PBE calculations in GPAW 26.7.0, done one candidate at a time, are used to find which of 12 crystals of space group R3m has a minimum direct gap within 0.10 eV of 4.76 eV.

From earlier calculations we already know the formation energy of every candidate, as the following table shows.

| candidate | formation energy (eV/atom) |
|---|---|
| ScInN2 | -0.743 |
| ScTaPd2Sn2 | -0.563 |
| YScN2 | -1.498 |
| Y2MgP2Br2 | -1.329 |
| KNbS3 | -0.998 |
| NaHClF | -1.706 |
| Al2In3N5 | -0.354 |
| ScTaPd2Pb2 | -0.300 |
| ScAlN2 | -1.358 |
| Li4CuAgP2 | -0.472 |
| ScTaPd2Ge2 | -0.571 |
| Nb2MnCoSb2 | -0.327 |

For crystals of space group R3m, earlier results suggest that the minimum direct gap is mostly smaller where the formation energy is higher. We use this as a guide. KNbS3 is the first candidate. Its result is 1.37 eV. Since the result is below the target, the next candidate should have a lower formation energy. We choose YScN2 (-1.498 eV/atom), which gives 2.24 eV. Because the last result is too low, the next choice is NaHClF, a crystal with a lower formation energy (-1.706 eV/atom). It gives 4.77 eV. The result is within the tolerance, so this is the crystal we were looking for.